Of 12 crystals of space group F-43m, one is sought whose elastic constant C11 is 53.3 GPa, within 10.0 GPa. Runs use PBEsol in GPAW 26.7.0, one candidate after another. The table lists the volume per atom for each candidate, taken from earlier calculations.

```
candidate  volume per atom (Å³)
Li2CdAg                    16.9
CsKPtF6                    18.4
CsNaGeH6                   15.2
HfInFeCo                   14.5
Li2AuGe                    14.7
TiAlAgIr                   15.0
ZrInFeCo                   14.7
LiGaAuPt                   15.0
Li2CdPt                    15.6
TiInFeCo                   13.3
CsNaGeBr6                  35.3
TaAlCuPt                   14.9
```

Earlier results suggest a rule for crystals of space group F-43m. Those with a larger volume per atom mostly show a lower elastic constant C11, and the next candidate is picked accordingly.

The search starts with TiAlAgIr, whose elastic constant C11 comes out at 206.1 GPa. Too high. The next candidate should have a larger volume per atom, so CsKPtF6 (18.4 Å³) is tried. It gives 29.6 GPa. Linear estimate from the last two results: a volume per atom of about 17.9 Å³. The closest remaining candidate is Li2CdAg, at 16.9 Å³. It gives 52.9 GPa. This is the crystal that was looked for, so the search ends here.